Which of the crystals of space group Pm has the wanted Young's modulus

Question: which of 14 crystals of space group Pm has a Young's modulus of 268.58 GPa, within 3.00 GPa? We calculate the Young's modulus one candidate at a time, using SevenNet-0+D3(BJ) in SevenNet.

Earlier calculations give the volume per atom of each candidate. The table below lists them.

\begin{tabular}{lr}
\hline
candidate & volume per atom (Å³) \\
\hline
SiGeSn2O8 & 10.526 \\
Mg2CdSnO4 & 12.742 \\
Bi4S4I3Cl & 28.770 \\
ZrHfSn2S8 & 21.836 \\
InSb3Te5Se & 30.214 \\
In8As3P5 & 26.358 \\
ScBi2SbTe4Se2 & 30.001 \\
AlGaBP3 & 16.930 \\
Ga2BP3 & 16.755 \\
Sb8Se3S9 & 23.665 \\
Ga8As3P5 & 21.105 \\
Hf2Ti2Br3N4Cl & 18.937 \\
Al4SnPbO8 & 14.224 \\
CdHg5Se5S & 28.716 \\
\hline
\end{tabular}

Earlier results for crystals of space group Pm show a trend. Those with a larger volume per atom mostly have a lower Young's modulus. We use this to guide the choice.

1. We start with Ga8As3P5. The result is 78.44 GPa.
2. This is too low. So we pick a crystal with a smaller volume per atom: SiGeSn2O8, at 10.526 Å³. It gives 270.45 GPa.

This crystal matches the target within the tolerance. The search is done.